Runs with PBEsol in VASP were made to find the biaxial strain in the (001) plane at which MgZn2O3 (C2/m) had a density of 5.789 g/cm³, within 0.010 g/cm³. Calculations could be carried out only at -1.5, -0.75, 0, +0.75 and +1.5 %.

The first run, at 0 %, gave 5.840 g/cm³. Because stretching a crystal usually lowers its density, a result that was too high indicated which side to search next. The workflow ran +1.5 % and obtained 5.729 g/cm³.

A linear estimate from the last two runs put the target at about +0.69 %, so the next run was made at the nearest available setting, +0.75 %. It gave 5.784 g/cm³. This met the tolerance, and no further runs were needed. In total, three runs were made.